# Search over share of S replaced by Se for a given band gap in WS2 (R3m)

GFN1-xTB calculations in tblite are used to find at which share of S replaced by Se the band gap of WS2 (R3m) equals 1.605 eV, within 0.020 eV. The accessible settings are limited to 0, 25, 50 and 75 %, and no intermediate values can be run.

A first run at 50 % yields 1.502 eV. A second run at 25 % is needed, as the value is too low and one point does not show the direction. It gives 1.595 eV. Here the result falls within the tolerance, which concludes the search.